Here is our question. At which strain along a shortest lattice vector under uniaxial stress does the electron affinity of InCuP2Se6 (single layer) reach 4.273 eV, within 0.007 eV? We answer it with r2SCAN calculations in VASP. The crystal structures were relaxed before these calculations. This was done with another method, PBEsol. Keep in mind that only a few settings are available. They are -1, 0, +1 and +2 %.

Our starting point is +1 %. There the calculation gives 4.316 eV. This value is too high. One run does not tell us which way to go. So we make a second run at +2 %, which gives 4.360 eV. Let us use a straight line through the last two results. It suggests about 0.0 %. The closest setting we can run is 0 %. The result there is 4.269 eV. The result is close enough to the target of 4.273 eV. We can stop the search now.